This search determines the biaxial strain in the (0001) plane that brings the mean nearest-neighbour distance of TaNi6W (P-6m2) to 2.4815 Å, within 0.0030 Å. Calculations use PBEsol and are performed in VASP 6.6.1. Runs are available only at the following settings: -2.4, -1.6, -0.8 and 0 %.

First run: setting 0 %, result 2.4985 Å. Because stretching a crystal usually moves its atoms apart, and the value obtained so far is too high, the search moves to −0.8 %. This run gives 2.4811 Å. This meets the target within the tolerance, which concludes the search.